Calculations with PBEsol in VASP 6.6.1 were used to determine the pressure at which the mean nearest-neighbour distance of RbScTi2O6 (I-42m) reaches 2.043 Å, within 0.001 Å. No settings other than 0, 2.5, 5 and 10 GPa were considered in the calculations.

First, a run at 0 GPa is performed, giving 2.058 Å. The next run used 2.5 GPa, which gave 2.050 Å. This setting was chosen on the side indicated by physics, since pressure usually brings the atoms closer together and the preceding value was too high.

By a linear estimate from the last two runs, the target lies at about 4.7 GPa. The run is made at the nearest available setting, 5 GPa, and gives 2.043 Å. This value lies within the tolerance, so the search was concluded after three runs.